Finding the biaxial strain in the (100) plane that gives PbTiO3 (Amm2) its wanted band gap

Which biaxial strain in the (100) plane gives PbTiO3 (Amm2) a band gap of 2.009 eV, within 0.010 eV, is the question here, and calculations with PBE in Quantum ESPRESSO 7.5 settle it. Runs are available at -3, -2, -1 and 0 % and at no other settings.

The first run, at 0 %, gives 2.228 eV.

With the first run at the edge of the range and its value too high, every remaining candidate lies on one side. The search turns to −2 % and obtains 2.091 eV.

From the last two runs, a linear estimate gives about −3.2 %. The nearest setting we can use is −3 %, which yields 2.005 eV.

This meets the target of 2.009 eV within the tolerance, so no further runs are needed.

The following table collects each run in turn, from first to last.

| strain (%) | band gap (eV) |
|---|---|
| 0 | 2.228 |
| −2 | 2.091 |
| −3 | 2.005 |